The aim of this part of the work was to locate the thickness of a film with (001) faces for which the mean nearest-neighbour distance of TiW (P2_1/m) equals 2.649 Å within a tolerance of 0.006 Å. The calculations were carried out with r2SCAN in the unnamed plane-wave code. Since runs are possible only at 5.1, 10.3, 15.4 and 20.5 Å, the answer is restricted to these values.

The search started from 10.3 Å, which gives a value of 2.615 Å. With the value below the target and only one run available, we probed the dependence with a calculation at 5.1 Å, which gives 2.538 Å. Since the change went the wrong way, the following run was placed on the opposite side, at 15.4 Å. It gives 2.648 Å. This value lies within the tolerance, so the search was complete after three runs.